On the isotropic strain required for a given band gap of InAs (zinc blende)

For InAs (zinc blende), the isotropic strain is sought at which the band gap comes to 0.41 eV, within 0.02 eV. Each run is a calculation with r2SCAN in the unnamed code. The set of settings at which calculations were possible is limited to -3, -2.5, -2, -1.5, -1, -0.5 and 0 %.

At 0 %, the initial run yields 0.08 eV. A value that is too low at an extreme setting leaves only one direction open. Accordingly, -1.5 % was examined next, and it gave 0.33 eV.

On a linear estimate from the last two points, the target should be reached at roughly -1.98 %. At -2 %, the nearest setting available, the calculation gives 0.41 eV. Since this agrees with the target of 0.41 eV to within the tolerance, the search concludes after three runs.